The aim is to find the share of Sb replaced by As at which the mean nearest-neighbour distance of BiSbTe2Se (single layer) reaches 2.965 Å, within 0.007 Å. This is determined by a series of r2SCAN calculations in VASP. Within this study, a crystal can be evaluated at 0, 33.3, 66.7 and 100 % only.

At 66.7 %, the initial calculation yields 2.871 Å.

The result lies below the target. To establish which way to proceed, the calculation is repeated at 100 %, with the result 2.829 Å.

As the value moved away from the target, the setting is changed in the opposite direction, to 33.3 %. This yields 2.912 Å.

The previous step went the right way without going far enough. A run at 0 %, beyond it, yields 2.965 Å.

The result at 0 %, 2.965 Å, is sufficiently close to 2.965 Å. In total, four runs were needed.